We search for the strain along [100] under uniaxial stress that brings the net spin moment per atom of CrMoBiSb3 (Pm) to 0.598 μB, with a tolerance of 0.005 μB. Each run uses PBEsol in VASP 6.6.1. The choice of settings is limited to -2.4, -1.2, 0, +1.2 and +2.4 %.

We start at 0 % and obtain 0.518 μB.

Since the value is too low and the direction is unknown, we try +1.2 %. This gives 0.523 μB.

Still on the same side of the target, we go on to +2.4 %. This gives 0.596 μB.

The deviation from the target of 0.598 μB is within the tolerance, so no further runs are needed.